Among 12 crystals that contain silver, one with a Debye temperature of 173.38 K within 9.00 K is sought. The calculations use PET-OMAD-S in UPET, one candidate at a time. The table gives the known mean atomic mass of every candidate.

```
candidate,structure,mean atomic mass (u)
NbAg3Te2S2,Cmm2,92.0
Mg2AgAuSb2,P-4m2,99.5
Ag3As,P6_3/mmc,99.6
AgAuHgSiTe4,I-4,130.5
Cu3AgI4,P-43m,100.8
TiAg,P4/nmm,77.9
Al2Ag2SeS3,C2,55.6
CuAg,R-3m,85.7
Cu3AgRu4,R-3m,87.8
Al6Cu2Ag,P2/m,44.1
MgAg,R-3m,66.1
AlAgSiTe4,I-4,96.2
```

Guiding the choice is a rule from earlier results for crystals that contain silver: as mean atomic mass rises, Debye temperature mostly falls.

The search begins with Cu3AgRu4, which gives 371.91 K. Since the result is too high, AgAuHgSiTe4 is chosen next for its higher mean atomic mass of 130.5 u, and it gives 151.61 K. The value lies below the target. A candidate with a lower mean atomic mass is needed. Ag3As, at 99.6 u, gives 150.47 K. Contrary to the rule of thumb, the value for Ag3As lies further off, so mean atomic mass does not settle everything. The search goes on from here. Since the result is too low, NbAg3Te2S2 is chosen next for its lower mean atomic mass of 92.0 u, and it gives 168.62 K. This crystal is the one that was looked for, and the search ends here.